The goal: among 10 crystals of space group P3m1, find a bulk modulus of 88.8 GPa. Within 7.0 GPa is fine. The bulk modulus comes from PET-OMAD-S, run in UPET, candidate by candidate.

Earlier calculations gave the volume per atom for every candidate. The table lists them.

| candidate | volume per atom (Å³) |
|---|---|
| Ga3In2AuAs6 | 24.709 |
| YAlGaN3 | 10.634 |
| MgCdHgTe3 | 34.060 |
| Ge5Sn7 | 29.578 |
| GaAlSb2 | 28.823 |
| WMoSi2C4 | 11.460 |
| ZnCd2S3 | 22.834 |
| CaMgCdSb2 | 27.669 |
| GeSnPb4 | 36.894 |
| GaInB2N4 | 9.445 |

Here is a useful trend. Among crystals of space group P3m1, when the volume per atom is larger, the bulk modulus is mostly lower. Earlier results show this. We follow it. For GeSnPb4, the bulk modulus is 32.4 GPa. That's our starting point. That's below the target. We go for a smaller volume per atom: Ge5Sn7, with 29.578 Å³. Result: 45.6 GPa. The value is too low, so we move to a smaller volume per atom. We take Ga3In2AuAs6 (24.709 Å³) and get 61.3 GPa. Too low. So next we want a smaller volume per atom. That's WMoSi2C4, at 11.460 Å³. It gives 226.5 GPa. From the last two points, a straight line gives a volume per atom of roughly 22.504 Å³. ZnCd2S3 is closest among the rest, at 22.834 Å³. We get 63.6 GPa. So the search ends without a match. From what we have seen, and from the rule we used, the right crystal would have its volume per atom between 11.460 Å³ and 22.834 Å³. No remaining candidate has that. The closest was ZnCd2S3, with 63.6 GPa.